For BaPb2C2O6F2 (R-3m), which biaxial strain in the (10-10) plane gives a volume per atom of 13.712 Å³, within 0.020 Å³? We answer this with calculations in Quantum ESPRESSO, using rev-vdW-DF2. The choice of settings is limited to -2.25, -1.5, -0.75 and 0 %, and no further values can be calculated.

At 0 %, the starting point, the result is 13.966 Å³.
The value so far is too high. Since stretching a crystal usually gives it more volume, the next setting to try is -1.5 %, which gives 13.720 Å³.
The value lies inside the tolerance, so the search finishes with two runs.